# A computational search of crystals of space group I422 that contain fluorine for a specified band gap on the k-point mesh

This search targets a band gap on the k-point mesh of 3.43 eV, within 0.07 eV, among 11 crystals of space group I422 that contain fluorine. Each candidate is calculated separately with PBE+U in VASP. Gaps under 0.1 eV are given as zero.

The candidates and their formation energy, as obtained in earlier calculations, are:

| candidate | formation energy (eV/atom) |
|---|---|
| CaNi2F8 | −2.45 |
| BaFe2F8 | −2.92 |
| BaMn2F8 | −3.15 |
| SrMn2F8 | −3.14 |
| MgNi2F8 | −2.28 |
| MgCo2F8 | −2.49 |
| LiLaMn2F8 | −3.44 |
| MgMn2F8 | −2.96 |
| YTlNi2F8 | −2.86 |
| SrNi2F8 | −2.46 |
| NaLuCo2F8 | −3.15 |

Among crystals of space group I422 that contain fluorine, previous calculations indicate that those with a higher formation energy tend to have a smaller band gap on the k-point mesh. The search uses this trend.

First, NaLuCo2F8 is calculated, yielding 3.59 eV. This is too high, so a crystal with a higher formation energy follows: MgMn2F8, with −2.96 eV/atom. It gives 3.09 eV. Linear estimation gives a formation energy of about −3.09 eV/atom for the target. Among the candidates left, SrMn2F8 lies nearest at −3.14 eV/atom, and its result is 3.41 eV. This is the crystal sought, and the search ends after three runs.